Target lattice parameter c for NaBi (P4/mmm) and the pressure that gets there

We want the pressure that brings the lattice parameter c of NaBi (P4/mmm) to 4.75 Å, give or take 0.01 Å. Calculations with PBEsol, run in VASP, are used to find it. We can run at 0, 0.5, 1 and 1.5 GPa and at no other settings.

First run at 1.5 GPa: 4.71 Å. Because pressure usually shortens the lattice parameters, and the current value is too low, 0.5 GPa is the setting to try next. It gives 4.77 Å. On a straight line through the last two results, the target would lie at about 0.83 GPa. The nearest setting to hand is 1 GPa. It gives 4.74 Å. This meets the target of 4.75 Å to within the tolerance, and the search ends.

Full list of runs, earliest at the top:

| pressure (GPa) | c (Å) |
|---|---|
| 1.5 | 4.71 |
| 0.5 | 4.77 |
| 1 | 4.74 |